Using PBE in the unnamed plane-wave code, I compute the density of one candidate after another among 9 crystals of space group Pm-3n until one is at 6.0 g/cm³ to within 0.1 g/cm³. Candidates with their mean atomic mass, known in advance:

\begin{tabular}{lr}
\hline
candidate & mean atomic mass (u) \\
\hline
MoH3 & 25 \\
P & 31 \\
BN & 12 \\
GaN & 42 \\
RbSi3Ge3 & 55 \\
Li & 7 \\
BeS3 & 26 \\
AlN & 20 \\
Ge3N & 58 \\
\hline
\end{tabular}

For crystals of space group Pm-3n, earlier results suggest that when the mean atomic mass is higher, the density is mostly higher as well. That guides my next pick.

The first candidate is BeS3, and its density comes out as 3.0 g/cm³. That falls short, so I went to a higher mean atomic mass with RbSi3Ge3 (55 u): 3.8 g/cm³. To bring the value up I chose Ge3N, whose mean atomic mass of 58 u is higher. Its result is 5.9 g/cm³. That matches 6.0 g/cm³ within tolerance, so I have my crystal.